## Finding a wanted change in volume per atom within point defects in crystals that contain titanium

Which of 14 point defects in crystals that contain titanium has a change in volume per atom of −1.1 %, within 0.2 %? To answer this, PBEsol calculations in the unnamed code were run for one candidate at a time. The distance to the site's neighbours of each candidate was known from earlier calculations and is listed below.

```
candidate,crystal structure,defect,mean distance to neighbours (Å)
TiAlMo2C2,P6_3/mmc,6.25% V,2.024
Hf2TiN3,P2_1/m,"O-doped, cell of 24 atoms",2.286
TiSi2,P6_222,"Nb-doped, cell of 27 atoms",2.676
Ti3Al,P6_3/mmc,"W-doped, cell of 24 atoms",2.819
Ti,hcp,"Mg-doped, cell of 36 atoms",2.900
SrTiO3,cubic perovskite,"Ce-doped, cell of 40 atoms",2.115
TiN,rock salt,"La-doped, cell of 54 atoms",2.322
ZrTiN2,C2,"Sn-doped, cell of 32 atoms",2.178
BaTiO3,R3m,"Sr-doped, cell of 35 atoms",2.785
Ti3PtSi4,Pm,"W-doped, cell of 32 atoms",2.587
TiAl3,I4/mmm,"Mn-doped, cell of 36 atoms",2.774
TiO2,I4_1/amd,"Pt-doped, cell of 30 atoms",1.983
Hf3TiN4,C2/m,"B-doped, cell of 48 atoms",2.215
TiB2,P6/mmm,12.5% Nb,2.389
```

Among point defects in crystals that contain titanium, a larger distance to the site's neighbours had mostly gone with a smaller change in volume per atom in earlier results. The search used this as a guide, within point defects in crystals that contain titanium only. First, Sn-doped ZrTiN2 was calculated. Its change in volume per atom came out as 2.0 %. Since the value exceeded the target, Sr-doped BaTiO3 was chosen for its larger distance to the site's neighbours of 2.785 Å. Its result was −1.0 %. It matched −1.1 % within the tolerance, which identified it as the crystal looked for. The search took two runs.